Target: an effective hole mass of 1.044 mₑ ± 0.060 mₑ, among 14 crystals of three elements. Each effective hole mass is calculated individually with GLLB-SC in GPAW. Structures come from an earlier relaxation with PBEsol.

For each candidate, the minimum direct gap is already known from previous calculations:

| candidate | structure | minimum direct gap (eV) |
|---|---|---|
| HfPtSi | half-Heusler | 2.62 |
| TiGe3O8 | Immm | 3.86 |
| InBO3 | R-3c | 5.74 |
| SrMgF4 | R-3m | 11.81 |
| Ba3SeS2 | P-6m2 | 4.41 |
| Ge2SiN4 | R3m | 3.73 |
| TiSnS4 | I-4 | 2.31 |
| SiSnC2 | R3m | 2.92 |
| ScAlN2 | P4/mmm | 2.25 |
| ZrPtGe | half-Heusler | 2.29 |
| Si3GeO8 | Pmmm | 6.46 |
| Ca3SbN | Pm-3m | 1.64 |
| MgCdSe2 | P3m1 | 2.70 |
| BeHgS2 | P-4m2 | 2.25 |

In earlier results for crystals of three elements, the effective hole mass is mostly larger where the minimum direct gap is larger. The search relies on this within these crystals.

We start with MgCdSe2. Its effective hole mass comes out as 0.467 mₑ. Too low. The next candidate, Ba3SeS2, has a larger minimum direct gap of 4.41 eV and gives 1.075 mₑ. It is the crystal that was looked for, found after two runs.